Finding the biaxial strain in the (0001) plane that gives CuCl (wurtzite) a set strain normal to the plane

The question is which biaxial strain in the (0001) plane brings the strain normal to the plane of CuCl (wurtzite) to 1.17 %, within 0.10 %. Each run uses SevenNet-l3i5 in SevenNet. Available settings for runs: -1, -0.5, +0.5 and +1 %, and none in between.

Starting at −0.5 % gives 0.58 %. The value so far is too low. Since a crystal that is stretched in a plane usually gets thinner across it, the next run uses −1 %, which gives 1.18 %. This is within tolerance of the target, 1.17 %, and the search ends after two runs.